The question is at which biaxial strain in the (001) plane the strain normal to the plane of LaTiO3 (cubic perovskite) reaches -1.23 %, within 0.10 %. Calculations with WC in SIESTA provide the answer. Only the settings -2.4, -1.2, +1.2 and +2.4 % can be examined, as the runs are restricted to these values.

The value obtained at -1.2 %, the starting point, is 0.92 %. It is known that a crystal that is stretched in a plane usually gets thinner across it. As the result so far was too high, the search continued with +2.4 %, yielding -1.58 %. The results at -1.2 % and +2.4 % bracket the target. A run at +1.2 %, which lies between them, gives -0.84 %. The search thus closes without a match. The results at +1.2 % and +2.4 % lie on either side of the target of -1.23 %, with +2.4 % the nearer at -1.58 %, but neither is within the tolerance. Joining the two results by a straight line puts the target at approximately +1.8 %.